A chosen minimum direct gap sought among crystals of space group R3m that contain oxygen

Calculations with SCAN in VASP, one candidate at a time, look for a minimum direct gap of 2.63 eV within 0.10 eV among 10 crystals of space group R3m that contain oxygen. Prior structure relaxation: r2SCAN. Mean atomic mass, already known, for each candidate:

| candidate | mean atomic mass (u) |
|---|---|
| ScGe3H3O6 | 28 |
| ZrSnPb2O6 | 72 |
| Zn3AlInO6 | 39 |
| ZnCdO2 | 52 |
| ScZn3InO6 | 41 |
| ScH3C3O6 | 14 |
| MgZn2CdO4 | 41 |
| Zn3GaInO6 | 43 |
| ScZnGaO4 | 35 |
| Al2O3 | 20 |

In earlier results for crystals of space group R3m that contain oxygen, mean atomic masses and minimum direct gaps mostly move in opposite directions: a higher mean atomic mass usually means a smaller minimum direct gap. This guides the choice.

ScH3C3O6 first. Its minimum direct gap comes out as 4.06 eV.

The result is too high, which points to a higher mean atomic mass. The next candidate is therefore ScGe3H3O6, with a mean atomic mass of 28 u, and it gives 2.56 eV.

Close enough to 2.63 eV, so this is the crystal sought.